The lattice parameter a of In5As4P (Cm) as a function of share of In replaced by Zn

The question is this. At which share of In replaced by Zn does the lattice parameter a of In5As4P (Cm) reach 14.108 Å, within 0.010 Å? We answer it with calculations using PBEsol in VASP. Runs can only be made at 0, 6.67, 10 and 20 %.

We start at 20 %. The result is 13.946 Å.

The opening run, at one extreme of the settings, fell short of the target. Because of this, only settings on one side are left. We try 10 % next and obtain 14.013 Å.

The direction was right and the step too short. A run further on, at 6.67 %, gives 14.101 Å.

That is close enough to 14.108 Å, and we can stop here.